Calculations with PBE+D3(BJ) in GPAW 26.7.0 are used to find the pressure at which the band gap of ZrHfSi2O8 (Amm2) comes to 2.61 eV, within 0.01 eV. Runs are possible at 0, 1.5, 3 and 6 GPa, and not at any setting in between.

The result of the first run, at 0 GPa, is 2.78 eV. The search began at the edge of the available settings, where the result came out too high. This leaves one direction open, and the run with 1.5 GPa gives 2.68 eV. The last two results, joined by a straight line, reach the target at about 2.6 GPa. A run at 3 GPa, the nearest setting, gives 2.61 eV. The target, 2.61 eV, is reached within the tolerance, so the search ends.